Task: determine the pressure for which the lattice parameter a of ZnCdO2 (I4_1/amd) equals 4.454 Å to within 0.004 Å, using PBEsol calculations in SIESTA 5.4.2. Only 0, 2.5, 5 and 10 GPa may be used as settings for the runs.

At 5 GPa the result is 4.490 Å. The value so far is too high. Since pressure usually shortens the lattice parameters, the next setting to try is 10 GPa, which gives 4.452 Å. The result agrees with the target of 4.454 Å within the tolerance, so no further runs are needed. Exactly 4.454 Å corresponds, by interpolation, to about 9.74 GPa.